I wanted to find out which of 15 crystals of space group Pm had a transverse speed of sound of 1.121 km/s, within 0.100 km/s. The candidates were calculated one at a time with PET-OMat-S in UPET. The following table gives the volume per atom of the candidates, which had been calculated earlier.

```
candidate    volume per atom (Å³)
V3Ni4Si                     11.84
Ti3CrCN3                     9.42
Sb2Te2Se                    33.58
MgHg3S4                     25.96
MnFe2CoB4                    8.02
NiPd3SiGe3                  15.52
TiTaSiGe                    15.78
GaAuTeS                     28.52
ZrHf2NiSi4                  16.30
ScAl2GaN4                   11.84
Al6Sb5P                     28.46
Pd4SiGe3                    16.24
AlGa3SbAs3                  25.31
ZrCu2PbTe4                  27.99
Ni3Pt5Si3Ge                 14.24
```

Earlier results for crystals of space group Pm showed that those with a larger volume per atom mostly had a lower transverse speed of sound, and this was used to guide the choice of candidates. The first candidate was TiTaSiGe, with a calculated transverse speed of sound of 2.937 km/s. This was too high, so a crystal with a larger volume per atom was chosen next: ZrCu2PbTe4, whose volume per atom was 27.99 Å³. It gave 1.699 km/s. Because the result was too high, the search turned to a larger volume per atom. Sb2Te2Se, with a volume per atom of 33.58 Å³, gave 1.139 km/s. Since this was close enough to 1.121 km/s, this crystal was the one looked for and the search ended after three runs.